### Matching a target density within a set of crystals of space group P6_3/mmc that contain nitrogen

Among 16 crystals of space group P6_3/mmc that contain nitrogen, one with a density of 4.55 g/cm³, within 0.30 g/cm³, is to be found. Candidates are calculated one at a time with PBEsol in Quantum ESPRESSO. The candidates, with their known mean atomic mass:

| candidate | mean atomic mass (u) |
|---|---|
| SnCN2 | 40 |
| Zr2VN | 62 |
| VZn3N3 | 41 |
| CrWN2 | 66 |
| YN | 51 |
| Hf4GaN3 | 103 |
| CrMoN2 | 44 |
| Sc2GaN3 | 34 |
| HfMo2N3 | 69 |
| Ba3BiN | 127 |
| CaCN2 | 20 |
| WMo2N | 97 |
| Hf4AlN3 | 98 |
| Ba3AgN | 107 |
| GaCN2 | 27 |
| CoCN2 | 25 |

Previous results for crystals of space group P6_3/mmc that contain nitrogen indicate that a higher mean atomic mass mostly comes with a higher density. Candidates were chosen with this in mind.

The search starts with Zr2VN, for which a density of 6.64 g/cm³ is obtained. The result is too high, so a crystal with a lower mean atomic mass is taken next: VZn3N3, with 41 u. It gives 5.83 g/cm³. The value lies above the target. A lower mean atomic mass is therefore sought, and GaCN2, at 27 u, gives 4.24 g/cm³. Linear estimate: a mean atomic mass of about 30 u. Nearest remaining candidate: Sc2GaN3, at 34 u. Result: 4.49 g/cm³. The crystal sought has been found.